At which thickness of a film with (10-10) faces does the surface energy of AlN (wurtzite) reach 2.582 J/m², within 0.006 J/m²? Calculations with SevenNet-l3i5+D3(BJ) in SevenNet answer this. At settings other than 5.4, 8.1, 10.8 and 13.5 Å, no runs can be done.

At 5.4 Å, the first run gives 2.485 J/m². Too low: that was the outcome of the first run, made at the end of the available range. With the search now confined to one side, 8.1 Å is tried next and gives 2.580 J/m². This falls within the tolerance, so the search for 2.582 J/m² ends with two runs.